The search ran over 11 crystals of four elements, looking for a formation energy of -0.72 eV/atom within 0.08 eV/atom. Candidates were calculated one after another with PBEsol in VASP. Here is the mean nearest-neighbour distance for each candidate, as known from earlier calculations.

| candidate | mean nearest-neighbour distance (Å) |
|---|---|
| Sr3Fe2Br2O5 (I4/mmm) | 2.284 |
| Mg5CdSe4S2 (Cm) | 2.494 |
| GaIn4Sb3N2 (Imm2) | 2.301 |
| CsRbSnI6 (P4_2/mmc) | 3.135 |
| CoPd3Pt4Si8 (Pm) | 2.381 |
| CdHg2Te2Se (P3m1) | 2.735 |
| NiPdRuSi6 (Imm2) | 2.363 |
| TaNb2V3N6 (Pm) | 2.098 |
| YGaIn2O6 (R3) | 2.059 |
| AlIn7Sb5P3 (P3m1) | 2.645 |
| Li2AlGa2As (P3m1) | 2.631 |

The choice was guided by earlier results for crystals of four elements, where those with a larger mean nearest-neighbour distance mostly also had a higher formation energy.

The first candidate was AlIn7Sb5P3, and its formation energy came out as -0.08 eV/atom. That was too high, so the next crystal had a smaller mean nearest-neighbour distance. It was CoPd3Pt4Si8, with 2.381 Å, and it gave -0.68 eV/atom. CoPd3Pt4Si8 met the target with -0.68 eV/atom, after two runs.